**Selecting crystals of the Cu3Au type by their Young's modulus: a worked example**

Goal: among 12 crystals of the Cu3Au type, find one whose Young's modulus is 74.36 GPa within 4.00 GPa. Method: EAM calculations in LAMMPS, one candidate after another.

From earlier calculations, the mean nearest-neighbour distance of every candidate is already known:

```
candidate  mean nearest-neighbour distance (Å)
AgPt3                                    2.772
MgZr3                                    3.170
CoAg3                                    2.806
CoCu3                                    2.544
FePd3                                    2.707
MgAg3                                    2.951
AlPb3                                    3.383
Cu3Ag                                    2.657
NiAg3                                    2.820
Fe3Au                                    2.635
AlPd3                                    2.778
CoAu3                                    2.798
```

Among crystals of the Cu3Au type, a larger mean nearest-neighbour distance mostly goes with a lower Young's modulus, as earlier results show. We use this to choose among the candidates.

1. The first calculation is for CoCu3 and gives 146.32 GPa.
2. This is too high, so the next candidate should have a larger mean nearest-neighbour distance. We take MgAg3, whose mean nearest-neighbour distance is 2.951 Å. It gives 58.42 GPa.
3. Linear estimate from the last two results: mean nearest-neighbour distance about 2.877 Å. The nearest remaining candidate, NiAg3 at 2.820 Å, gives 109.81 GPa.

The search stops after three runs without a result. According to the results so far and the guiding rule, the mean nearest-neighbour distance of the wanted crystal should lie between 2.820 Å and 2.951 Å. No candidate left untried lies within this interval. The closest value came from MgAg3: 58.42 GPa.